Which of 15 crystals of four elements has a volume per atom within 0.5 Å³ of 13.8 Å³? Candidates are calculated one by one with PBEsol in the unnamed code. The following table gives the known mean atomic mass of each candidate.

\begin{tabular}{lrr}
\hline
candidate & structure & mean atomic mass (u) \\
\hline
Mg2ZnCdSe4 & I-42m & 67.8 \\
MgPbSeS & P4/mmm & 85.6 \\
Co4PtRuSi6 & I-42m & 58.4 \\
CaMnAsBr & Pmm2 & 62.5 \\
Zr2TaCo2Si3 & Cmc2\_1 & 70.7 \\
Mg3SnTe2S2 & P4/mmm & 63.9 \\
LaBiTeO2 & I4mm & 101.5 \\
Sr2ScNbO6 & Fm-3m & 40.9 \\
Ti2Cr2MoN5 & R3m & 36.6 \\
KMnIrAs2 & I-4m2 & 87.2 \\
Mg2Bi3SbO12 & Cmm2 & 55.0 \\
Y2AlGaCo8 & Cmmm & 62.2 \\
ZrVW2N2 & Amm2 & 89.6 \\
SrCaRu2O6 & I-42m & 42.6 \\
Ba3Zr2PbO9 & P-3m1 & 63.0 \\
\hline
\end{tabular}

The choice is guided by earlier results for crystals of four elements: a larger volume per atom is mostly found where the mean atomic mass is higher.

1. The search starts with CaMnAsBr, which gives 23.5 Å³.
2. Since the value is above the target, a crystal with a lower mean atomic mass is chosen next. This is Ti2Cr2MoN5 (36.6 u), which gives 9.1 Å³.
3. Fitting a straight line to the last two points gives a target mean atomic mass near 45.1 u. SrCaRu2O6, with 42.6 u, is the nearest candidate left and gives 11.5 Å³.
4. Joining the two most recent results by a straight line indicates a mean atomic mass of about 48.4 u. Among those left, Mg2Bi3SbO12 (55.0 u) lies nearest and gives 12.4 Å³.
5. Since the value is below the target, a crystal with a higher mean atomic mass is chosen next. This is Co4PtRuSi6 (58.4 u), which gives 13.1 Å³.
6. To bring the value up, Y2AlGaCo8 is calculated next, with a higher mean atomic mass of 62.2 u. It yields 13.7 Å³.

This crystal is the one that was looked for, and the search ends here.